## Crystals of space group I4mm with a given Debye temperature

For 9 crystals of space group I4mm, the question is which one has a Debye temperature of 535 K within 10 K. Runs use MACE-MPA-0 with MACE 0.3.16, one crystal at a time. The mean atomic mass is already known for each candidate:

```
candidate   mean atomic mass (u)
HfTi2N2O                    53.0
ZrNbWN3                     68.3
Pd4SiGe3                    84.0
HfTaNbN3                    82.4
MnFeCo                      56.6
Zr3HfSi4O4                  52.4
ZrTiMoN3                    46.2
ZrNbPb2O6                   69.5
AlFeMo                      59.6
```

Among crystals of space group I4mm, a higher mean atomic mass has mostly gone with a lower Debye temperature in earlier results. The choice of the next candidate relies on this, within crystals of space group I4mm only.

The search begins with AlFeMo, whose Debye temperature comes out at 457 K. Below target, so a lower mean atomic mass is needed. Zr3HfSi4O4, at 52.4 u, gives 542 K. The search stops here, since this crystal meets the target. Total: two runs.